The question taken up next concerns GaAg3 (R-3m): which share of Ga replaced by Sn gives it a lattice parameter a of 5.7711 Å, to within 0.0100 Å? It is settled by calculations with PET-MAD-S 1.6 in UPET. Calculations are available at 0, 33.3, 66.7 and 100 % and at no other settings.

A first calculation is made at 33.3 % and returns 5.8636 Å. The value exceeds the target, but one run alone does not reveal which way the setting should change. A second run at 66.7 % gives 5.9365 Å. Having gone in the wrong direction, the search continues on the opposite side at 0 %, where the result is 5.7764 Å. Thus 0 % is the setting sought, with a value of 5.7764 Å, found after three runs.